This entry searches 8 crystals of space group I4/mmm for one with a mean nearest-neighbour distance of 1.96 Å, within 0.02 Å. Each candidate is calculated in turn with PBE in GPAW 26.7.0. To guide the choice, the mean atomic mass is known for all candidates:

| candidate | mean atomic mass (u) |
|---|---|
| In2TeO2 | 78 |
| Ti3Nb | 59 |
| YAg2B2C | 56 |
| Co3NiSi8 | 38 |
| LaNi2Si2 | 62 |
| Sn3Te2S | 107 |
| AlAu2 | 140 |
| AgAs2 | 86 |

As a guide, earlier results show that crystals of space group I4/mmm with a higher mean atomic mass mostly have a larger mean nearest-neighbour distance.

The first crystal calculated is AlAu2. Its mean nearest-neighbour distance is 2.72 Å.

Since the result is above the target, a crystal with a lower mean atomic mass comes next. LaNi2Si2, at 62 u, gives 2.52 Å.

That is too high, so the next candidate has a lower mean atomic mass: YAg2B2C, with 56 u. It gives 1.97 Å.

This crystal is within the tolerance, and the search is complete.